Search among 8 crystals that contain gadolinium for a band gap of 1.09 eV within 0.10 eV, calculating one candidate at a time with PBEsol in the unnamed plane-wave code. The candidates, with mean atomic mass as already known:

```
candidate          mean atomic mass (u)
Gd2O3 (P-3m1)                     72.50
GdPd3 (Pm-3m)                    119.13
GdN (Imm2)                        85.63
GdAg2 (I4/mmm)                   124.33
GdN (rock salt)                   85.63
GdHO2 (P2_1/m)                    47.56
GdN (zinc blende)                 85.63
GdMn (CsCl type)                 106.09
```

Earlier results for crystals that contain gadolinium show that those with a higher mean atomic mass mostly have a smaller band gap. This guides the choice.

Start with GdHO2. Its band gap is 3.11 eV. This is too high, so a crystal with a higher mean atomic mass is taken next: GdN (Imm2), whose mean atomic mass is 85.63 u. It gives 1.05 eV. It is within tolerance, so this is the crystal sought.